At which number of layers does the ionisation energy of WMoS4 (Pmma) reach 6.398 eV, within 0.030 eV? I answer this with PBE0@PBE calculations in GPAW 26.7.0. The geometries come from a prior relaxation carried out with PBE+D3(BJ). The available settings are 1, 2, 3 and 4 layers. I cannot run the calculation at any other value.

My first run is at 4 layers and gives 5.760 eV. Run one was made at the extreme setting and fell short of the target. With the remaining settings all on one side, 2 layers came next. Its result was 5.937 eV. That moved toward the target without reaching it. I continue in the same direction to 1 layer and get 6.392 eV. That is within the tolerance, so the search stops here.